The uniaxial stress of Nb3W2Mo (P3m1) is to reach 1.33 GPa within 0.30 GPa. The strain along [11-20] under uniaxial stress needed is found by calculations with PBE in VASP. Runs are possible only at -1.6, -0.8, +0.8 and +1.6 %.

First run at −0.8 % gives −1.67 GPa.

The result is too low, and more stretching needs more tensile stress. The search therefore continues with +1.6 %, giving 2.91 GPa.

By a straight line through the last two runs, the target lies at about +0.77 %. Run at +0.8 %, the nearest available: 1.54 GPa.

That matches 1.33 GPa within tolerance, and the search stops here, after three runs.

The table lists every run in the order performed.

```
strain (%)  uniaxial stress (GPa)
−0.8                        −1.67
1.6                          2.91
0.8                          1.54
```